### Search over biaxial strain in the (110) plane for a target mean nearest-neighbour distance in TaC (rock salt)

Calculations with PBEsol in VASP 6.6.1 serve to locate the biaxial strain in the (110) plane at which TaC (rock salt) reaches a mean nearest-neighbour distance of 2.2274 Å, within 0.0005 Å. Only the settings 0, +0.75, +1.5 and +2.25 % were available for the runs.

With the setting at 0 %, the first result is 2.2219 Å. The value so far is too low. Since stretching a crystal usually moves its atoms apart, the next setting is +0.75 %, which gives 2.2243 Å.

From a linear estimate through the last two runs, the target lies near +1.72 %, so the next run is at +1.5 %, the closest setting available. It gives 2.2274 Å. Here the target of 2.2274 Å is met within the tolerance, after three runs in total.